The search looks among 11 crystals of space group R3m for one with an effective electron mass of 0.09 mₑ, within 0.01 mₑ. Each candidate is calculated in turn with PBE in ABINIT 10.8.3. The following table shows the minimum direct gap for each candidate, taken from earlier calculations.

```json
[
  {"candidate": "Al4AsP3", "minimum direct gap (eV)": 2.3},
  {"candidate": "LiGaS2", "minimum direct gap (eV)": 1.6},
  {"candidate": "Al3Ga2As5", "minimum direct gap (eV)": 0.9},
  {"candidate": "NaPSeS", "minimum direct gap (eV)": 1.2},
  {"candidate": "Mg2AsF", "minimum direct gap (eV)": 1.0},
  {"candidate": "GaInCdO4", "minimum direct gap (eV)": 0.6},
  {"candidate": "GaBP2", "minimum direct gap (eV)": 1.1},
  {"candidate": "AlGa2In2P5", "minimum direct gap (eV)": 0.8},
  {"candidate": "Al2SbP", "minimum direct gap (eV)": 0.4},
  {"candidate": "Al2AsP", "minimum direct gap (eV)": 2.1},
  {"candidate": "Al5As3P2", "minimum direct gap (eV)": 2.0}
]
```

In crystals of space group R3m, the minimum direct gap and the effective electron mass mostly rise together, as earlier results show. Those with a larger minimum direct gap thus tend to have a larger effective electron mass. This guided the search.

The first candidate is Al2AsP. Its effective electron mass is 0.33 mₑ. This lies above the target. A smaller minimum direct gap is needed. AlGa2In2P5 has 0.8 eV and gives 0.09 mₑ. This crystal is therefore the one sought.